**Setting the maximum atomic spin moment of Ba2TiRuO6 (P4/mmm) through the strain along [001] under uniaxial stress**

This section determines, by calculation with PBEsol in VASP 6.6.1, the strain along [001] under uniaxial stress that gives Ba2TiRuO6 (P4/mmm) a maximum atomic spin moment of 0.321 μB to within 0.030 μB. At settings other than 0, +0.8, +1.6 and +2.4 %, no runs could be done.

The first run, at 0 %, gives 0.419 μB. Since the search began at an end of the range and the result there is too high, only one side of the range is left to examine. The calculation at +0.8 % gives 0.377 μB. A linear estimate from the last two results places the target near +1.87 %. The run is made at +1.6 %, the closest available setting, and yields 0.245 μB. The target of 0.321 μB falls between the results for +0.8 % and +1.6 %, two adjacent settings, and outside the tolerance of both. The result for +0.8 %, 0.377 μB, is the closer. Connecting the two results by a straight line gives about +1.14 % as the point where the target is reached.